Which of 9 crystals that contain germanium has an elastic constant C13 of 48 GPa, within 3 GPa? I calculated the elastic constant C13 for one candidate at a time, using PBEsol in the unnamed plane-wave code.

Below is the volume per atom of each candidate, taken from earlier calculations.

| candidate | structure | volume per atom (Å³) |
|---|---|---|
| TaRuGe | P-6m2 | 15.06 |
| MgGePN | P3m1 | 16.73 |
| MgZnGe2O6 | R3 | 9.86 |
| TiWSi2Ge2 | P4mm | 14.38 |
| ZrTi2WGe4 | I-4m2 | 17.39 |
| HfGe2SnO8 | I-4 | 10.35 |
| ZnCu2GeSe4 | I-42m | 21.40 |
| TaWGe4 | P4/mmm | 15.36 |
| ZnGeSb2 | I-42d | 28.08 |

For crystals that contain germanium, earlier results show a lower elastic constant C13 mostly in those with a larger volume per atom. The search follows this.

The search begins with HfGe2SnO8, whose elastic constant C13 is 130 GPa. Above the target. ZnCu2GeSe4 has a larger volume per atom, 21.40 Å³, and gives 58 GPa. Since the value is too high, the next choice is ZnGeSb2, whose volume per atom is larger at 28.08 Å³. The result is 39 GPa. The search is finished without a match. Going by the results so far and the rule that guided the search, the volume per atom of the wanted crystal should lie between 21.40 Å³ and 28.08 Å³, and none of the untried candidates lies in that range. The closest result was that of ZnGeSb2, at 39 GPa. This took three runs in total.